The aim is to find the biaxial strain in the (010) plane at which TiW2MoSe8 (Pmm2) has a volume per atom of 20.5 Å³ (within 0.1 Å³), using r2SCAN+D3(BJ) calculations carried out with VASP. At -1, 0, +1 and +2 %, and at no other setting, runs could be performed.

The first run, at +2 %, gives 21.5 Å³.

Because stretching a crystal usually gives it more volume, a result that is too high points to 0 % as the next setting. That run gives 20.8 Å³.

A straight line through the last two runs reaches the target at about -0.9 %. The nearest available setting is -1 %, which gives 20.5 Å³.

This lies within the tolerance, so the search ends here.